# Selecting among crystals of space group Cc by formation energy

We seek, among 9 crystals of space group Cc, a crystal whose formation energy is −1.83 eV/atom, to within 0.05 eV/atom. Candidates are calculated one after another with PBEsol in GPAW 26.7.0.

The table below lists the volume per atom of each candidate, as known from earlier calculations.

```
candidate     volume per atom (Å³)
Li2HgSiTeSe3                 25.49
ZrSiN2O                      15.33
Ga4BiSb3                     29.27
Ga3SbAs2                     24.72
HfGeN2O                      17.24
Mg2In4SbAs                   24.36
GaCuTeSe                     24.15
Na4PbO3                      17.23
SiGeP2O                      18.64
```

The choice is guided by a trend seen in earlier results for crystals of space group Cc. In these, the formation energy is mostly higher where the volume per atom is larger.

We begin with Li2HgSiTeSe3, which gives −0.64 eV/atom.

This is too high, so a crystal with a smaller volume per atom comes next. It is ZrSiN2O, with a volume per atom of 15.33 Å³, and it gives −1.84 eV/atom.

With this result the target is met within the tolerance. This crystal is the answer, and the search took two runs.